Share of As replaced by P and the lattice parameter b of Al4SbAs3 (Amm2): locating a target value

Find the share of As replaced by P for which the lattice parameter b of Al4SbAs3 (Amm2) equals 8.2069 Å, within 0.0100 Å. The calculations use PBE and run in VASP 6.6.1. The allowed settings are 0, 33.3, 66.7 and 100 %. We cannot run a calculation at any other setting.

The first run is at 66.7 %. It gives 8.1201 Å. This is too low. One run does not show which way to go. So a second run is made at 0 %. It gives 8.2904 Å. Draw a straight line through the last two results. It meets the target near 33 %. We run at 33.3 %, the closest setting. The result is 8.2061 Å. The target of 8.2069 Å is reached within the tolerance. The search ends after three runs.

All runs so far are collected in the following table, in order.

```
share replaced (%),b (Å)
66.7,8.1201
0,8.2904
33.3,8.2061
```